For SnPbTeS (P4/mmm), the pressure is varied until the calculated lattice parameter a equals 4.3683 Å within 0.0040 Å. All runs use PET-OMat-S in UPET. Calculations are available only at the settings 0, 1, 2 and 3 GPa.

A first calculation at 0 GPa gives a value of 4.4302 Å. At this stage the value was too high. It is known that pressure usually shortens the lattice parameters. The search therefore turned to 1 GPa, and the result was 4.3982 Å. A linear estimate from the last two results places the target near 1.9 GPa. The closest setting that can be used is 2 GPa, and it yields 4.3690 Å. The result falls within the tolerance, which ends the search after three runs.